Goal: find among 14 crystals of space group P-6 that contain phosphorus one with a Young's modulus of 168.43 GPa within 6.00 GPa. Candidates are calculated one after another using PET-OMat-S in UPET.

Table of volumes per atom, one per candidate, from earlier calculations:

| candidate | volume per atom (Å³) |
|---|---|
| Si3Sn3P8 | 25.565 |
| Ca3Ag3BiP2 | 22.514 |
| Ta2VP3 | 17.063 |
| Mg5Co9P7 | 12.564 |
| Ca3Au3Sb2P | 23.291 |
| Fe6AsP2 | 11.447 |
| Mn3Co3AsP2 | 11.844 |
| TaNbP2 | 18.215 |
| Ca3Ag3SbP2 | 21.957 |
| Ca6Ag6As5P | 21.585 |
| Ta2NbP3 | 18.047 |
| Ca3Ag3AsP2 | 20.746 |
| Mn3Ru3AsP2 | 13.612 |
| Hf3Ru3BiP2 | 16.878 |

For crystals of space group P-6 that contain phosphorus, earlier results link volume per atom and Young's modulus. A larger volume per atom mostly means a lower Young's modulus. The next candidate is chosen on that basis.

The search starts with Ca6Ag6As5P, which gives 90.78 GPa. The result is below the target. Hf3Ru3BiP2 has a smaller volume per atom (16.878 Å³) and is tried next. It gives 167.20 GPa. This is the crystal that was looked for. The search ends here.